At which biaxial strain in the (0001) plane does Pt2Si (P-62m) have a density of 15.96 g/cm³, within 0.01 g/cm³? To find out, we run PBEsol calculations in ABINIT at several settings. Here the available settings are -2.4, -1.2, 0, +1.2 and +2.4 %, and results exist for no others.

The search opens with a run at 0 %, which gives 16.06 g/cm³. We know that stretching a crystal usually lowers its density. With the value so far too high, this tells us to continue with +2.4 %, and that run yields 15.92 g/cm³.

A linear estimate based on the last two runs gives about +1.7 %. The nearest possible setting, +1.2 %, yields 15.99 g/cm³. No available setting meets the tolerance. The settings +1.2 % and +2.4 % are neighbours and their results bracket 15.96 g/cm³, but both miss it by too much. The best we can offer is +1.2 %, which gives 15.99 g/cm³, while linear interpolation between the two places the target at roughly +1.7 %.